We want to know at which biaxial strain in the (001) plane the mean nearest-neighbour distance of Si2GeC (I-42d) comes to 2.019 Å, allowing 0.001 Å either way. LDA calculations in CP2K will tell us. The settings you can choose from are -1, 0, +1 and +2 %, and nothing in between can be run.

We start at 0 % and get 2.027 Å. At this point the result is too high, and stretching a crystal usually moves its atoms apart. The search therefore continues with -1 %, which yields 2.019 Å. This is within the tolerance, so the search ends here.